### Which biaxial strain in the (100) plane brings the density of Hf2CN (Pmmn) to a set value?

At which biaxial strain in the (100) plane does the density of Hf2CN (Pmmn) reach 13.324 g/cm³, within 0.020 g/cm³? You answer this with PBE calculations in GPAW 26.7.0. You can run the calculation only at -2.4, -1.6, -0.8 and 0 %.

The first run, at 0 %, gives 13.007 g/cm³. The current value is too low. From physics we know that stretching a crystal usually lowers its density, so -0.8 % is the sensible next choice. It yields 13.163 g/cm³. A linear estimate from the last two runs points to about -1.63 %. You take the closest setting, -1.6 %, and get 13.320 g/cm³. With this result the search is complete.